Calculations at the r2SCAN level in VASP were used to locate the biaxial strain in the (001) plane at which AgIO4 (I-42m) attains a band gap of 0.345 eV, to within 0.007 eV. Structural relaxation preceded these calculations and was done with PBE+D3(BJ). Runs can be carried out only at 0, +0.8, +1.6 and +2.4 %, with no intermediate settings.

We began at 0 %, which yields 0.215 eV. With the first run placed at one end of the range of settings and its result too low, all remaining candidates lie on a single side. Among them, +1.6 % comes next, and it gives 0.299 eV. The linear estimate based on the last two runs is about +2.48 %, and the closest setting that can be used, +2.4 %, gives 0.346 eV. The result lies close enough to 0.345 eV to fall within the tolerance, and no further runs are needed.